**Searching films with (110) faces for a crystal with a wanted ionisation energy**

Which of 14 films with (110) faces has an ionisation energy of 5.4 eV, within 0.1 eV? We calculate the ionisation energy one candidate at a time with PBEsol in Quantum ESPRESSO.

The table below lists the band gap for every candidate, taken from earlier calculations.

| candidate | crystal structure | film | band gap (eV) |
|---|---|---|---|
| RbAuO(110) | I4/mmm | 14.0 Å | 1.5 |
| SrO(110) | rock salt | 3.6 Å | 1.9 |
| Sc2GaN3(110) | I4/mmm | 8.8 Å | 1.1 |
| SiSn(110) | zinc blende | 10.6 Å, H-capped | 1.0 |
| Cu5Cl3F2(110) | – | 9 Å, F at the surface | 0.7 |
| HfGeTe4(110) | Cmc2_1 | 3.8 Å | 1.2 |
| MgSe(110) | zinc blende | 10.5 Å | 2.7 |
| ZrSiSO3(110) | – | 9 Å, S at the surface | 2.1 |
| Mg2P2O7(110) | C2/m | 15.0 Å | 5.0 |
| ZrO2(110) | I4_1/amd | 7.1 Å | 3.3 |
| MgSiN2(110) | I-42d | 9.8 Å | 2.6 |
| LiZnN(110) | half-Heusler | 8.6 Å | 0.6 |
| Pb5TeS4(110) | I4/m | 6.7 Å | 0.8 |
| Ba2YNbO6(110) | – | 9 Å, O at the surface | 2.4 |

Among films with (110) faces, a larger band gap has mostly gone with a higher ionisation energy in earlier results. We use this to pick candidates.

The first candidate is Sc2GaN3(110), with an ionisation energy of 3.9 eV. The result is below the target. Next is MgSiN2(110), with a larger band gap of 2.6 eV, giving 5.4 eV. The search ends here, since this crystal is the one that matches 5.4 eV.